Among 11 films that contain sulfur, a crystal with an electron affinity of 4.188 eV ± 0.040 eV is sought. Candidates are calculated one after another using SIESTA at the LDA level. Prior to these calculations, the structures had been relaxed using PBEsol.

The band gap of each candidate is known from earlier calculations and is listed below.

```
candidate           crystal structure                    film  band gap (eV)
ZnCd3Se2S2(010)                    Cm                  10.3 Å          1.774
Ge2TeS(010)                        Cm                   6.0 Å          0.613
LiNbS3(11-20)                     R-3                   6.1 Å          0.854
MgZn2S3(11-20)                   P3m1                   7.7 Å          2.898
LiGaS2(11-20)                    P3m1                   7.6 Å          1.943
Zn4CdS5(11-20)                    R3m                   5.8 Å          2.644
Zn2Cd3Se2S3(11-20)                R3m                   6.1 Å          1.951
CdHgTeS(11-20)                    R3m                   8.7 Å          1.111
Hg4TeSeS2(010)                     Cm                   6.5 Å          1.139
Si7S2O12(0001)                      –  13 Å, S at the surface          2.844
Pb2TeS(11-20)                    R-3m                   4.4 Å          1.428
```

The choice of candidates is guided by earlier results for films that contain sulfur, in which a larger band gap mostly goes with a smaller electron affinity. MgZn2S3(11-20) was calculated first and yielded 3.296 eV. As the last result is too low, ZnCd3Se2S2(010), with a smaller band gap (1.774 eV), was calculated next and gave 4.244 eV. A straight line through the last two results put the target at a band gap of about 1.840 eV. Of the remaining candidates, LiGaS2(11-20) came nearest (1.943 eV) and gave 4.189 eV. The target of 4.188 eV is thereby met within the tolerance, and this crystal is identified as the one sought.